## Searching films with (001) faces for a target ionisation energy

Which of 10 films with (001) faces has an ionisation energy of 7.210 eV, within 0.100 eV? The ionisation energy is calculated with PBEsol in GPAW 26.7.0 for one candidate at a time.

Listed below is the band gap of each candidate, taken from earlier calculations.

| candidate | crystal structure | film | band gap (eV) |
|---|---|---|---|
| PbSe(001) | rock salt | 9.1 Å | 0.65 |
| Os3Se4S2(001) | – | 9 Å, S at the surface | 0.25 |
| Ti3O5(001) | Cmcm | 5.0 Å | 0.77 |
| Na2S(001) | Pnma | 8.3 Å | 1.92 |
| Ca3AsN(001) | Pnma | 6.7 Å | 0.59 |
| NaCl(001) | rock salt | 5.6 Å | 5.10 |
| SiO2(001) | P4_12_12 | 15.8 Å | 3.84 |
| CaSO4(001) | Cmcm | 10.5 Å | 5.56 |
| LaLuO3(001) | Pnma | 8.7 Å | 3.25 |
| Ti2SO3(001) | – | 9 Å, S at the surface | 1.98 |

Among films with (001) faces, a larger band gap has mostly gone with a higher ionisation energy in earlier results, and this guides the search.

For NaCl(001), the first candidate, the result is 6.820 eV. Next, because the value is too low, comes CaSO4(001), whose band gap of 5.56 eV is larger. Its result is 7.163 eV. Since this is within the tolerance of the target value, this crystal is the one that was looked for, found after two runs.